We have 8 crystals that contain arsenic. We want one with a band gap of 0.568 eV, give or take 0.060 eV. Each candidate is calculated in turn, using r2SCAN in VASP. The crystal structures were relaxed beforehand, with PBE.

To guide the choice, we use the mean atomic mass. It is known for all candidates, as listed below.

| candidate | mean atomic mass (u) |
|---|---|
| Ga2SbAs (P3m1) | 84.0 |
| NiAs2 (Pnnm) | 69.5 |
| GaInSbAs (R3m) | 95.3 |
| Ga4AsP3 (Pmm2) | 55.8 |
| Al4GaIn2As6P (Cm) | 63.4 |
| In2AsP (P-4m2) | 83.9 |
| Ca2Li2SbAs (P4mm) | 48.5 |
| Zr2Fe2AsI (R3m) | 82.7 |

For crystals that contain arsenic, past results show a trend. When the mean atomic mass is higher, the band gap is mostly smaller. We let this guide the search. We start with Zr2Fe2AsI. The result is 0.889 eV. Above the target, so the next candidate should have a higher mean atomic mass. GaInSbAs, at 95.3 u, gives 0.000 eV. Draw a straight line through the last two results. It puts the target at a mean atomic mass of about 87.2 u. Of the candidates left, Ga2SbAs comes nearest, at 84.0 u. It gives 0.000 eV. To bring the value up, the next candidate has a lower mean atomic mass: In2AsP (83.9 u). The result is 0.329 eV. After four runs, the search stops here. The results so far and the search rule point to a mean atomic mass between 82.7 u and 83.9 u. None of the untried candidates has a value in that range. The closest result was that of In2AsP, at 0.329 eV.